Here we search for the thickness of a film with (001) faces that gives Sr2NF (Fd-3m) a band gap of 0.703 eV, within 0.020 eV, using PBEsol in the unnamed plane-wave code. Keep in mind that runs can be done at 5.3, 7.9, 10.6 and 13.2 Å and nowhere in between.

We start at 7.9 Å and get 0.915 eV. The value is too high. With only one run we cannot yet tell which direction lowers it, so a second run follows at 13.2 Å: 1.038 eV.

That step went the wrong way, so we try 5.3 Å, on the other side. It gives 0.695 eV. The result is within the tolerance, so no more runs are needed. The search took three runs.

The table below lists all runs described above, in the order in which they were made.

```
thickness (Å)  band gap (eV)
7.9                    0.915
13.2                   1.038
5.3                    0.695
```